## The shear strain between [010] and [001] that brings Ti2NiPdSi4 (Pm) to a chosen mean nearest-neighbour distance

At what shear strain between [010] and [001] does the mean nearest-neighbour distance of Ti2NiPdSi4 (Pm) reach 2.34 Å, within 0.01 Å? Calculations with PBEsol in VASP answer the question. The calculations could be run only at 0, +2.25, +4.5 and +6.75 %.

A first run at 0 % returns 2.40 Å. The first run sat at one end of the range of settings, and its result came out too high. That leaves settings on one side only. The next run, at +4.5 %, gives 2.36 Å. Drawing a straight line through the last two results points to about +6.8 %. The closest setting we can use is +6.75 %. It gives 2.34 Å. This result is close enough to the target of 2.34 Å. The search is over after three runs.